## Finding the thickness of a film with (11-20) faces that gives HgTe (wurtzite) the minimum direct gap we want

At what thickness of a film with (11-20) faces does the minimum direct gap of HgTe (wurtzite) reach 0.8 eV, to within 0.1 eV? In this example we answer that question with PBEsol calculations in Quantum ESPRESSO. You cannot pick any setting you like, though. A run can be carried out at 4.6, 6.9, 9.2 and 11.5 Å only.

The first run, at 6.9 Å, gives 1.1 eV. That is too high, and a single run cannot tell us which way to go, so we make a second run at 4.6 Å. It gives 1.6 eV. That step took us away from the target, so the next run is at 9.2 Å, on the other side. This gives 0.8 eV. This is near enough to 0.8 eV, so we stop after three runs.

The table below lists every run described above, in the order in which they were carried out.

```
thickness (Å)  minimum direct gap (eV)
6.9                                1.1
4.6                                1.6
9.2                                0.8
```